## Selecting among crystals that contain silver by density

Using MS2 in GPAW, we calculate the density of 10 crystals that contain silver one by one until a value of 7.6 g/cm³, within 0.2 g/cm³, is found.

The mean atomic mass, known beforehand for all candidates, is given in the table below.

| candidate | structure | mean atomic mass (u) |
|---|---|---|
| Ag3Cl2F | I4/mmm | 68.92 |
| CuAgCl2 | R3m | 60.58 |
| LaAg | CsCl type | 123.39 |
| AgI | rock salt | 117.39 |
| AlGaAg2S4 | I-4 | 55.09 |
| ZnAg | CsCl type | 86.62 |
| CuAgBr2 | P-4m2 | 82.81 |
| AgBr | zinc blende | 93.89 |
| AgHg | CsCl type | 154.23 |
| CuAgCl2 | P-4m2 | 60.58 |

Among crystals that contain silver, a higher mean atomic mass mostly goes with a higher density, according to earlier results. The search uses this trend.

We start with CuAgCl2 (P-4m2), which gives 4.4 g/cm³. The value is too low. We therefore turn to AgBr, whose mean atomic mass is higher at 93.89 u, and obtain 5.1 g/cm³. Being below the target, the result calls for a higher mean atomic mass. The next candidate, LaAg at 123.39 u, gives 7.6 g/cm³. With a result matching 7.6 g/cm³, this crystal is the one sought, identified after three runs.